At which biaxial strain in the (001) plane does the strain normal to the plane of In3Sb3Te8Se (Cm) come to −1.311 %, within 0.200 %? We find out with PET-OMat-S+D3(BJ) in UPET 0.3.1. We restrict the search to the settings we can compute, which are -1.6, -0.8, +0.8 and +1.6 %.

The first run, at −1.6 %, gives 2.319 %.
Physics points the way here: a crystal that is stretched in a plane usually gets thinner across it. With the value too high, we pick +0.8 %. The result is −1.223 %.
This is close enough. We end the search here.